## Searching crystals that contain cadmium for a given maximum zone-centre phonon frequency without LO shift

There are 9 crystals that contain cadmium to choose from, and the goal is a maximum zone-centre phonon frequency without LO shift of 669.5 cm⁻¹ within 20.0 cm⁻¹. Candidates are calculated in turn with SevenNet-l3i5 in SevenNet. For each candidate, the mean nearest-neighbour distance from earlier calculations is as follows.

| candidate | structure | mean nearest-neighbour distance (Å) |
|---|---|---|
| HfIn2CdO6 | P-6m2 | 2.093 |
| Zn3CdSe4 | Amm2 | 2.498 |
| TiMnCd2O6 | P4/mmm | 2.066 |
| Cd3SiO | Pm-3m | 2.471 |
| CdHg4Te5 | I-4m2 | 2.880 |
| YNbCd2O6 | Fm-3m | 2.205 |
| ZnCdGe2O6 | R3 | 1.952 |
| Mg3Zn4CdO8 | Pm | 2.003 |
| ZnCd5Se5S | Pm | 2.598 |

Among crystals that contain cadmium, a larger mean nearest-neighbour distance has mostly gone with a lower maximum zone-centre phonon frequency without LO shift in earlier results, so the next candidate is chosen accordingly. Starting with Cd3SiO, the calculated maximum zone-centre phonon frequency without LO shift is 365.8 cm⁻¹. The result is below the target, so I moved to a crystal with a smaller mean nearest-neighbour distance, namely HfIn2CdO6 at 2.093 Å. It gives 670.3 cm⁻¹. The value is acceptably close to 669.5 cm⁻¹, which makes this crystal the answer.